Finding the pressure that gives HC5SIO (P2_1/c) the wanted change in volume per atom

The aim here is to find the pressure at which the change in volume per atom of HC5SIO (P2_1/c) reaches −9.26 %, within 0.60 %. The calculations use r2SCAN+D3(BJ) in the unnamed plane-wave code. Only the settings 1.5, 3, 4.5 and 6 GPa were available for the calculations.

We start at 6 GPa, which gives −21.07 %.
Because the starting setting was already at the edge of the range, a result that is too low leaves the search with only one direction to move in. Trying 4.5 GPa next gives −18.11 %.
The last step went the right way but not far enough, so we go further, to 3 GPa. It gives −14.40 %.
Going by a straight line through the last two runs, the target lies at about 0.9 GPa. So the next run is at 1.5 GPa, the nearest possible setting, which gives −9.28 %.
Since the result now agrees with the target within the tolerance, no further runs are needed.